Setting strain along [110] under uniaxial stress so that Mn6ZnAgN2 (P4/mmm) has the wanted volume per atom

Question: at which strain along [110] under uniaxial stress does the volume per atom of Mn6ZnAgN2 (P4/mmm) reach 10.582 Å³, within 0.006 Å³? Answered with LDA calculations in VASP. Calculations can be done at 0, +1, +2 and +3 % only.

Starting at 0 %, the result is 10.463 Å³. The last result is too low, and stretching a crystal usually gives it more volume. The next run therefore uses +2 % and gives 10.543 Å³. A straight line through the last two runs reaches the target at about +3.0 %. Nearest available setting: +3 %, giving 10.583 Å³. This meets the target within the tolerance, and no further runs are needed.